**Finding the pressure that gives YAgO2 (P6_3/mmc) a chosen volume per atom**

This section looks for the pressure at which YAgO2 (P6_3/mmc) has a volume per atom of 15.4 Å³. A deviation of 0.1 Å³ is allowed. The calculations use r2SCAN in the unnamed plane-wave code. The set of possible settings is 0, 4, 8, 12 and 16 GPa, and no others can be run.

The first calculation is at 16 GPa. The result is 14.7 Å³. So far the result is too low. Since pressure lowers the volume per atom, the next setting should be 12 GPa. The run with 12 GPa gives 15.1 Å³. A straight line through the last two runs reaches the target at about 9.0 GPa. The nearest available setting is 8 GPa. It gives 15.5 Å³. At 8 GPa, the value is 15.5 Å³. This counts as a match for 15.4 Å³. In total, three runs were made.